## Tuning the ionisation energy of AlIn2Sb2As (P3m1) through the thickness of a film with (11-20) faces

I wanted to find the thickness of a film with (11-20) faces at which AlIn2Sb2As (P3m1) has an ionisation energy of 5.25 eV (tolerance 0.01 eV), so I ran VASP with HSEsol at several settings. The atomic positions and cells were taken from a prior PBEsol relaxation. Runs are possible only at 4.4, 6.6, 8.9 and 11.1 Å.

My first run, at 8.9 Å, gave 5.29 eV. Since the value was too high and one run says nothing about the direction, I checked 6.6 Å too and found 5.30 eV. This made things worse, so I went the other way, to 11.1 Å, and found 5.25 eV. Close enough to the target, so I stopped here.